### Adjusting the biaxial strain in the (001) plane to obtain a chosen mean nearest-neighbour distance for SrCaHf2O6 (I-42m)

This study searches for the biaxial strain in the (001) plane that brings the mean nearest-neighbour distance of SrCaHf2O6 (I-42m) to 2.1548 Å, to within 0.0020 Å, using r2SCAN calculations in VASP 6.6.1. Only the settings -3.6, -2.4, -1.2 and 0 % were available for the runs.

The first run, at 0 %, gives 2.1586 Å. At this point the result is too high. It is known that stretching a crystal usually moves its atoms apart. This points the search toward -2.4 %, where the value is 2.1390 Å.

The target falls between the values obtained at -2.4 % and 0 %. A run at -1.2 %, which lies between them, gives 2.1495 Å. Both neighbouring settings, -1.2 % and 0 %, miss the tolerance, although the target of 2.1548 Å lies between their results. The search therefore reports 0 % as the closest, with 2.1586 Å. Interpolating linearly between the two results gives an estimate of about -0.5 %.

The following table gathers every run from the preceding description, in chronological order.

```
strain (%)  mean nearest-neighbour distance (Å)
0                                        2.1586
-2.4                                     2.1390
-1.2                                     2.1495
```